# Tuning the in-plane stress of Cu3Ge (P-6m2) by biaxial strain in the (0001) plane

This search aimed to find the biaxial strain in the (0001) plane that brings the in-plane stress of Cu3Ge (P-6m2) to 1.77 GPa, within 0.20 GPa. All runs used PET-OMat-S in UPET. Calculations could be set up at -1.5, -0.75, +0.75 and +1.5 % and at no other settings.

Starting at -1.5 %, we obtained -2.00 GPa. Because more stretching needs more tensile stress and the last result was too low, the next setting followed directly: +0.75 %. Its run gave 1.39 GPa. The change was in the right direction and not large enough, so the next run went further, to +1.5 %, giving 2.32 GPa. No setting met the target. +0.75 % and +1.5 % are neighbours among the available settings and their results bracket 1.77 GPa, but neither was within the tolerance. The closest was +0.75 %, with 1.39 GPa. A straight line between the two results reaches the target at about +1.06 %.

All runs described above are listed below in the order in which they were made.

```
strain (%)  in-plane stress (GPa)
-1.5                        -2.00
0.75                         1.39
1.5                          2.32
```